This section seeks the pressure at which BAs (zinc blende) attains a density of 5.652 g/cm³, to within 0.020 g/cm³, using GFN1-xTB as implemented in tblite. Calculations are available only at 0, 4, 8, 12 and 16 GPa, so the answer can be given only in terms of these settings.

A first calculation at 0 GPa gives a value of 5.450 g/cm³. It is established that pressure raises the density. As the value found up to this point is too low, the search continued at 4 GPa, where the calculation gave 5.583 g/cm³. Since the step moved towards the target but did not reach it, the next run goes further in the same direction, to 8 GPa, and returns 5.705 g/cm³. At this point the search stops without success. The results for 4 GPa and 8 GPa enclose the target of 5.652 g/cm³, yet these neighbouring settings both miss the tolerance. Of the two, 8 GPa comes closest with 5.705 g/cm³, and a linear estimate between them puts the target at approximately 6.3 GPa.